**Crystals of three elements: a search by band gap**

Which of 9 crystals of three elements has a band gap of 4.1 eV, within 0.1 eV? The band gap is calculated for one candidate at a time, with rSCAN in VASP. Each candidate's mean atomic mass is known in advance. It is given below.

| candidate | structure | mean atomic mass (u) |
|---|---|---|
| NbRhIr2 | P4/mmm | 145.1 |
| Cs2SnI6 | Fm-3m | 127.3 |
| MgZnO2 | P3m1 | 30.4 |
| Al5As2P3 | I-4m2 | 37.8 |
| In2CO3 | P6_3/mcm | 48.3 |
| NaTlCl3 | Fm-3m | 66.7 |
| TiSiO4 | Pmc2_1 | 23.3 |
| AlInAs2 | R3m | 72.9 |
| GeSb2Se4 | I-4m2 | 90.3 |

Among crystals of three elements, earlier results link mean atomic mass and band gap. A higher mean atomic mass mostly means a smaller band gap. We pick candidates on that basis.

We begin with Cs2SnI6 and get 0.4 eV. Too low. Next is TiSiO4, whose mean atomic mass is lower (23.3 u). The result is 4.1 eV. This crystal fits. The search stops here.